We search 14 crystals of space group C222 for a minimum direct gap of 2.4 eV. The tolerance is 0.1 eV. Candidates are calculated one at a time with r2SCAN in the unnamed plane-wave code. The following table lists the formation energy of the candidates. All values come from earlier calculations.

```
candidate  formation energy (eV/atom)
Ge2CO6                        -1.3486
Sn9Pb3O16                     -1.2794
Sn2CO6                        -1.1514
ZrHfGe2O8                     -2.6555
Zr3HfO8                       -3.7230
TiSi2O6                       -3.0631
Zr3GeO8                       -3.1632
TiC2O6                        -1.6126
Ga2InN3                       -0.4134
Zr3TiO8                       -3.5938
Ge3Sn9O16                     -1.5428
ZrHfTi2O8                     -3.5020
ZrHfSi2O8                     -3.1021
Si3Sn9O16                     -1.8275
```

Earlier results on crystals of space group C222 help here. Where the formation energy is higher, the minimum direct gap is mostly smaller. The next candidate is chosen on this basis. We start with Zr3GeO8. The result is 4.3 eV. We are above the target. We pick a crystal with a higher formation energy. That is TiC2O6, with -1.6126 eV/atom, and it gives 3.2 eV. The linear estimate from the last two results is a formation energy of about -0.4849 eV/atom. Among the remaining candidates, Ga2InN3 is nearest, with -0.4134 eV/atom. The result is 1.1 eV. Linear estimate from the last two results: formation energy about -1.1558 eV/atom. Closest remaining candidate Sn2CO6 (-1.1514 eV/atom) gives 2.4 eV. This crystal is the one sought. The search took four runs.